Our task is to find the biaxial strain in the (0001) plane that brings the volume per atom of GaAlP2 (R3m) to 20.696 Å³, within 0.080 Å³. Each trial is a calculation with PBE, run in the unnamed code. Not every setting can be computed. The runs are limited to -4.5, -3, -1.5 and 0 %.

The first run, at 0 %, gives 21.213 Å³.

Here the result is too high. Since stretching a crystal usually gives it more volume, we can tell where to look rather than guess. The next run uses -3 %, and it yields 20.180 Å³.

Following the straight line through the last two runs leads to about -1.5 %. So the next run is at -1.5 %, which yields 20.691 Å³.

This is within the tolerance of the target, so the search ends after three runs.